**On the dependence of the density of Sc3Al2N5 (Immm) on biaxial strain in the (001) plane**

At which biaxial strain in the (001) plane does the density of Sc3Al2N5 (Immm) reach 4.16 g/cm³, within 0.01 g/cm³? Calculations with PBEsol in VASP 6.6.1 are used to answer this. Calculations are available at -1, -0.5, 0, +0.5 and +1 % and at no other settings.

The search opens with a run at 0 %, which gives 4.23 g/cm³.
With the current result too high, the next step follows from the fact that stretching a crystal usually lowers its density. That step is +0.5 %, and its value is 4.19 g/cm³.
According to a straight line through the two most recent results, the target lies at about +0.88 %. Since the nearest setting available is +1 %, the next run is made there and gives 4.16 g/cm³.
The target of 4.16 g/cm³ is thereby met within the tolerance, after three runs in all.